Calculations with LDA in Quantum ESPRESSO are used to find at which pressure the density of ZrSiC2 (R3m) comes to 4.6 g/cm³, within 0.1 g/cm³. Runs could be performed at 0, 5, 10 and 20 GPa and at no other settings.

Starting at 10 GPa, the value obtained is 4.9 g/cm³.

Here the value was too high, and pressure raises the density. The next setting chosen on that basis was 5 GPa, giving 4.8 g/cm³.

A straight line through the last two runs reaches the target at about -5.0 GPa. The nearest available setting is 0 GPa, which gives 4.6 g/cm³.

Since this is within the tolerance of the target value, the search was complete after three runs.